Search over biaxial strain in the (001) plane for a target strain normal to the plane in HfSnTe2S2 (Imma)

This entry tracks a search over biaxial strain in the (001) plane for HfSnTe2S2 (Imma). The target is a strain normal to the plane of 2.44 % within 0.20 %, and each run uses r2SCAN in VASP. Available settings for the runs: -2.4, -1.2, +1.2 and +2.4 %, and no others.

Starting point -1.2 % yields 1.24 %.

Result too low at this point. It is known that a crystal that is stretched in a plane usually gets thinner across it. Following that, -2.4 % was tried and gave 2.43 %.

That is within tolerance, so the search stops here.